The question is which of 14 crystals of space group P3m1 that contain germanium has a mean nearest-neighbour distance of 2.402 Å within 0.030 Å. To answer it, we calculate the mean nearest-neighbour distance with PBEsol in VASP, taking the candidates one by one.

We already know the mean atomic mass of all the candidates, and it is given in the following table.

```
candidate     mean atomic mass (u)
Si9Ge2C                      34.17
HfSi2GeO8                    36.27
Co6Ni2SiGe3                  59.75
GePb                        139.91
FeGe2Te2Se                   89.21
Si15Ge                       30.87
ZrSiGeC                      50.99
ZrSi3Ge4                     58.25
Ni5Ru3Si2Ge2                 66.51
Si3Ge3SnC                    54.11
AlGePbH                      76.95
Mn3Fe3GeSn                   65.46
Si3Ge                        39.22
GeSn4C                       93.25
```

Among crystals of space group P3m1 that contain germanium, a higher mean atomic mass has mostly gone together with a larger mean nearest-neighbour distance in earlier results. We use this trend to decide which candidate to try next.

The first candidate is ZrSiGeC, and the calculation gives a mean nearest-neighbour distance of 2.091 Å.

Since the value is too low, the search turns to a higher mean atomic mass, choosing FeGe2Te2Se (89.21 u). It gives 2.753 Å.

The straight line through the two most recent results reaches the target at a mean atomic mass of about 68.95 u. Choosing the nearest remaining crystal, Ni5Ru3Si2Ge2 with 66.51 u, we find 2.398 Å.

The result lies close enough to the target of 2.402 Å, and this crystal is therefore the one sought.